## Search over the biaxial strain in the (110) plane for a specified in-plane stress in GaInTe2 (I4/mcm)

The aim here is to find the biaxial strain in the (110) plane at which GaInTe2 (I4/mcm) has an in-plane stress of 1.1 GPa, within 0.1 GPa, using r2SCAN calculations in the unnamed code. Runs are possible at -2, -1, +1 and +2 % and at no other setting.

A first calculation at −2 % returns −1.3 GPa. At this point the result is too low. It is known that more stretching needs more tensile stress, so the search moves to +1 %, obtaining 0.5 GPa. A straight line through the last two runs reaches the target at about +2.0 %. The nearest available setting is +2 %, which gives 1.1 GPa. This lies within the tolerance, so the search ends.

A complete list of the runs, in chronological order, is given below.

| strain (%) | in-plane stress (GPa) |
|---|---|
| −2 | −1.3 |
| 1 | 0.5 |
| 2 | 1.1 |